**Candidates among crystals that contain niobium for a specified effective electron mass**

This brief looks among 15 crystals that contain niobium for one with an effective electron mass of 0.5 mₑ, with a tolerance of 0.1 mₑ. Runs use r2SCAN in VASP, one candidate at a time. Earlier calculations supply the following band gaps for the candidates.

\begin{tabular}{lrr}
\hline
candidate & structure & band gap (eV) \\
\hline
NbVO5 & P2/m & 1.4 \\
Nb8Ag2O21 & C2/m & 2.0 \\
NbGaO4 & P2/c & 3.6 \\
NbVMoO8 & Cm & 1.3 \\
NaLiNb2Se6 & Amm2 & 1.0 \\
Nb2GaInO8 & P2 & 3.6 \\
TaNbAl2O8 & P2 & 3.8 \\
K3NbSe4 & R3c & 2.0 \\
NbPb2SbO6 & Pmm2 & 0.8 \\
Na3NbS4 & I-43m & 2.1 \\
NbAlSiGeO8 & I-4m2 & 3.8 \\
Ca2NbBiO6 & Amm2 & 3.5 \\
Zr2NbAlO8 & I-4 & 3.4 \\
LaScTaNbO8 & P2 & 4.0 \\
AgNbO3 & R-3 & 2.7 \\
\hline
\end{tabular}

I rely on a trend from earlier results for crystals that contain niobium: those whose band gap is larger mostly have an effective electron mass that is larger.

My first run is for Na3NbS4. The effective electron mass is 1.2 mₑ. The result is above the target. Next is NaLiNb2Se6, whose band gap is smaller at 1.0 eV. It gives 0.7 mₑ. Too high. I pick NbPb2SbO6, with a smaller band gap of 0.8 eV, and get 0.5 mₑ. The result is close enough to 0.5 mₑ. I take this crystal as the answer.